Locating a prescribed formation energy among crystals that contain strontium

This section reports on a search among 16 crystals that contain strontium for one with a formation energy of -0.807 eV/atom, with a tolerance of 0.100 eV/atom. Each candidate is calculated in turn with PBEsol in VASP.

Earlier calculations give the following values of the mean nearest-neighbour distance for the candidates.

| candidate | structure | mean nearest-neighbour distance (Å) |
|---|---|---|
| SrPt2 | cubic Laves | 2.900 |
| BaSrNbBiO6 | I-4 | 2.155 |
| SrCa6Pb | P4/mmm | 3.591 |
| SrTaNO2 | Pmc2_1 | 2.089 |
| Sr2WO4 | I4/mmm | 2.122 |
| SrLi2TaNbO7 | Cmmm | 2.028 |
| SrRu2SnO6 | Fm-3m | 2.118 |
| BaSrBi6 | P4/mmm | 3.534 |
| Sr2ZrTiO6 | Fm-3m | 2.137 |
| SrPtRu | Imma | 2.779 |
| Sr3Cu2O5 | Immm | 2.121 |
| Sr3LaTa3O12 | R3m | 2.058 |
| Sr3Mn2Br2O5 | I4/mmm | 2.299 |
| Sr3HfSn2O9 | Cmmm | 2.197 |
| BaSr3Zr2O8 | Amm2 | 2.179 |
| Sr4SeO3 | Pm-3m | 2.754 |

The choice among the candidates draws on earlier results for crystals that contain strontium, in which those with a larger mean nearest-neighbour distance mostly also have a higher formation energy.

The search started from Sr3LaTa3O12, for which the calculated formation energy is -3.174 eV/atom.

As the value is too low, the search moved to a larger mean nearest-neighbour distance, taking SrPt2 (2.900 Å). The outcome was -0.833 eV/atom.

As this agrees with the target of -0.807 eV/atom, the crystal in question is the one sought, found after two runs.